Lu (hcp): solving for the uniaxial strain along x at a wanted pressure

Target: pressure of Lu (hcp) equal to 1.3 GPa within 0.1 GPa, varying uniaxial strain along x. Method PBEsol, code unnamed. The setting can only take the values -3, -2.5, -2, -1.5, -1, -0.5, +0.5, +1, +1.5, +2, +2.5 and +3 %.

Starting at +1.5 % gives -0.7 GPa.

The last value is too low, and stretching a crystal lowers the pressure in it. The next setting is therefore -1 %, with a result of 0.5 GPa.

A straight-line estimate through the last two runs gives about -2.67 %. Running the nearest setting, -2.5 %, yields 1.3 GPa.

That is close enough to 1.3 GPa to be within the tolerance, so no further runs are needed.